**Identifying a crystal with a given Debye temperature among crystals that contain calcium**

Which of 11 crystals that contain calcium has a Debye temperature of 212.76 K (tolerance 10.00 K)? Candidates are evaluated sequentially with PET-MAD-S 1.6 in UPET. For each candidate, the mean nearest-neighbour distance is available from earlier calculations and is given in the table below.

| candidate | structure | mean nearest-neighbour distance (Å) |
|---|---|---|
| CaMoGeO6 | P312 | 1.951 |
| Ca12As3PN4 | Pm | 2.519 |
| SrCaO2 | P4/nmm | 2.401 |
| BaCa2Sb2 | P-3m1 | 3.244 |
| Ca2ZnAg | Amm2 | 2.934 |
| CaScAgN2 | R3m | 2.227 |
| SrCaCu2P2 | P-3m1 | 2.594 |
| CaPbF4 | R-3m | 2.402 |
| Ca2Li2AsP | Pmm2 | 2.649 |
| CaPd | CsCl type | 3.032 |
| Ca4TeSe3 | Pm-3m | 3.031 |

Among crystals that contain calcium, previous calculations indicate that those with a larger mean nearest-neighbour distance mostly have a lower Debye temperature, which is used to select the next candidate.

Initial candidate: CaPbF4, with 302.44 K. Since the result is too high, the next candidate has a larger mean nearest-neighbour distance. Ca2Li2AsP, with 2.649 Å, gives 406.57 K. Ca2Li2AsP departs from the assumed trend, so factors other than mean nearest-neighbour distance also contribute. The search continues. Since the result is too high, the next candidate has a larger mean nearest-neighbour distance. CaPd, with 3.032 Å, gives 246.55 K. The next candidate, BaCa2Sb2, has a larger mean nearest-neighbour distance of 3.244 Å, chosen because the last result was too high. Its result is 214.67 K. With this result, the crystal matching the target of 212.76 K is found.